Using PW91 in SIESTA, we calculate the maximum zone-centre phonon frequency without LO shift of 12 crystals of three elements, one at a time, until we find one at 372.0 cm⁻¹ within 20.0 cm⁻¹.

From earlier calculations, we already know the volume per atom of each candidate. The table below lists these values.

| candidate | volume per atom (Å³) |
|---|---|
| Li2MgSb (P6_3/mmc) | 22.853 |
| Al3P2N (I-4m2) | 17.052 |
| LaLuO3 (R-3c) | 15.119 |
| LiRhO2 (R-3m) | 9.768 |
| Na3CuI4 (P-43m) | 39.405 |
| BaSbBr (Fdd2) | 39.946 |
| KLiTe2 (P6_3/mmc) | 36.148 |
| LaZnPt2 (P4/mmm) | 19.661 |
| AlInO3 (P6_3/mmc) | 11.382 |
| NaLiS (half-Heusler) | 20.224 |
| YGaN2 (R-3m) | 12.330 |
| Ca2HN (P-3m1) | 16.422 |

Earlier results show that, for crystals of three elements, the maximum zone-centre phonon frequency without LO shift is mostly lower where the volume per atom is larger. This is the rule we use to pick candidates. We begin with Na3CuI4, which gives 172.7 cm⁻¹. That is too low, so next we take a crystal with a smaller volume per atom: Li2MgSb, whose volume per atom is 22.853 Å³. It gives 379.9 cm⁻¹. This is the crystal that meets the target, found after two runs.